At which biaxial strain in the (0001) plane does the in-plane stress of SiPbN2 (P3m1) reach -2.70 GPa, to within 0.40 GPa? Calculations with PBE+D3(BJ) in Quantum ESPRESSO are used to find out. The choice of settings is limited to -1, -0.5, +0.5 and +1 %, and no further values can be calculated.

The search starts at +0.5 %. The result there is 1.68 GPa. The value so far is too high. Since more stretching needs more tensile stress, the next setting to try is -0.5 %, which gives -1.76 GPa. A straight line through the last two runs reaches the target at about -0.77 %. The nearest available setting is -1 %, which gives -3.62 GPa. The search ends without a setting that fits. Between -1 % and -0.5 %, which sit next to each other among the available settings, the results bracket -2.70 GPa but both miss the tolerance. The nearer one is -1 %, giving -3.62 GPa, and a straight-line estimate places the target at about -0.75 %.